At which strain along [100] under uniaxial stress does the band gap of MgZnO2 (P4/mmm) reach 3.62 eV, within 0.01 eV? HSE06 calculations in VASP 6.6.1 answer this. All crystal structures are those relaxed with LDA before the present runs. The entries for this crystal cover -1, 0, +1 and +2 % and no other settings.

First run: 0 %, giving 3.65 eV. Since the result exceeds the target and a single run cannot show the direction, +2 % is tried next. The result is 3.51 eV.

The results at 0 % and +2 % enclose the target, so the search continues at +1 %, with 3.58 eV. Neither 0 % nor +1 %, two neighbouring settings, gives a result within the tolerance, although the target of 3.62 eV lies between them. Setting 0 % is closer, with 3.65 eV. The target would be reached at about +0.4 % on a straight line between the two.